Search among crystals of space group Pm-3m for a target density of states near the Fermi level

A crystal with a density of states near the Fermi level of 0.485 states/eV per atom, within 0.010 states/eV per atom, is sought among 9 crystals of space group Pm-3m. One candidate at a time is calculated with PBE+rVV10L in VASP 6.6.1. Earlier calculations provide the mean nearest-neighbour distance for every candidate. The following table collects these values.

```
candidate  mean nearest-neighbour distance (Å)
CdNi3N                                  2.0818
Bi                                      3.2563
Ti3InN4                                 2.1872
ZrRu3C                                  2.2085
As                                      2.7209
ZnNi3N                                  2.0325
InNi3N                                  2.0914
Mn3RhN                                  2.0267
Ge                                      2.7083
```

For crystals of space group Pm-3m, earlier results link the mean nearest-neighbour distance to the density of states near the Fermi level. Those with a larger mean nearest-neighbour distance mostly have a lower density of states near the Fermi level. The search makes use of this trend.

Candidate 1 is ZrRu3C. Its density of states near the Fermi level is 0.306 states/eV per atom.

Too low a result calls for a smaller mean nearest-neighbour distance. The candidate Mn3RhN, at 2.0267 Å, gives 1.369 states/eV per atom.

The last two results, joined by a straight line, point to a mean nearest-neighbour distance of about 2.1779 Å. Ti3InN4 is nearest among those left (2.1872 Å) and gives 0.492 states/eV per atom.

This value is within the tolerance. The search ends with this crystal, after three runs.